Sought: the strain along [11-20] under uniaxial stress at which GaCuO2 (R-3m) has a volume per atom of 10.928 Å³, within 0.007 Å³. Calculated with r2SCAN in VASP 6.6.1. No settings other than -0.75, 0, +0.75 and +1.5 % are available for runs.

At 0 % the result is 10.975 Å³.

So far the result is too high, and because stretching a crystal usually gives it more volume, the search moves to −0.75 %: 10.929 Å³. This is within the tolerance. The search is complete after two runs.